# Matching a wanted formation energy within crystals that contain indium

Among 11 crystals that contain indium, one with a formation energy of 0.14 eV/atom (tolerance 0.02 eV/atom) is sought. Each candidate is calculated separately, PBEsol in the unnamed code. Earlier calculations give the mean nearest-neighbour distance of each candidate:

```
candidate             mean nearest-neighbour distance (Å)
InAlN2 (P4/mmm)                                      2.20
In3Hg5O4 (Cm)                                        2.19
Al3GaIn2P6 (P31m)                                    2.39
Ba2In2O5 (Ima2)                                      2.21
In2Cu (I4/mcm)                                       2.75
In4BiSb3 (I4mm)                                      3.02
InCu2Ag (F-43m)                                      2.70
Al3In (I4/mmm)                                       2.97
Ga4In4Bi4SbAs3 (R3m)                                 2.66
In2Se2S (P1)                                         2.52
In6SbAsP4 (Cm)                                       2.57
```

Earlier results for crystals that contain indium show that those with a larger mean nearest-neighbour distance mostly have a higher formation energy. This guides the choice of the next candidate.

1. Al3GaIn2P6 is calculated first and gives −0.41 eV/atom.
2. The result is too low. Moving to a larger mean nearest-neighbour distance, InCu2Ag at 2.70 Å gives 0.07 eV/atom.
3. A straight line through the last two results puts the target at a mean nearest-neighbour distance of about 2.75 Å. Nearest remaining: In2Cu (2.75 Å), which gives −0.02 eV/atom.
4. The rule of thumb fails for In2Cu: its result moved away from the target. So mean nearest-neighbour distance is not the only factor. The search goes on. To bring the value up, Al3In is chosen for its larger mean nearest-neighbour distance (2.97 Å). Result: 0.13 eV/atom.

The result is close enough to 0.14 eV/atom, and the search ends with this crystal.